We looked for the biaxial strain in the (001) plane at which the volume per atom of Sr2HfTiO6 (P4/mmm) comes to 12.769 Å³, allowing a tolerance of 0.020 Å³. Each run used PET-MAD-S 1.6 in UPET. Bear in mind that we can only look at -2.4, -1.6, -0.8 and 0 %, since those are the settings for which runs can be done here.

A first calculation at −1.6 % yields 12.619 Å³. The value so far is too low. Since stretching a crystal usually gives it more volume, the next setting to try is 0 %, which gives 12.930 Å³.

A straight-line estimate through the last two runs lands at about −0.83 %. Since −0.8 % is the nearest available setting, that was run next, giving 12.772 Å³. That is close enough to the target of 12.769 Å³, and the search ends.